**Selecting one of the crystals of space group I4mm by its effective electron mass**

Which of 11 crystals of space group I4mm has an effective electron mass of 0.60 mₑ, within 0.02 mₑ? To answer this, I calculated the effective electron mass of one candidate after another with PBE in VASP 6.6.1.

Each candidate's band gap was already available from earlier calculations. I list them here.

```
candidate,band gap (eV)
BaSrZr2O6,3.3
Sr2CaHf2O7,3.6
Ca4SbPO,1.2
Sr2CaZr2O7,3.1
Sc4Al2GaN7,0.3
Sr2CaTi2O7,1.8
NaYZnN2,0.9
La3BiCl4O4,4.0
LaLuMgO4,3.0
ScBiSO2,1.7
ZnPb4Se4S,0.4
```

To choose among the candidates, I relied on earlier results for crystals of space group I4mm: in these, the effective electron mass is mostly larger where the band gap is larger.

1. For the first candidate, Sc4Al2GaN7, the calculation gives 0.24 mₑ.
2. To raise the result, I turned to LaLuMgO4, which has a larger band gap of 3.0 eV. Its result is 0.57 mₑ.
3. Drawing a straight line through the two most recent results gives a band gap of roughly 3.2 eV. I therefore calculated BaSrZr2O6 (3.3 eV), the nearest candidate left, and obtained 0.61 mₑ.

The search therefore ends here, with this crystal as the one sought.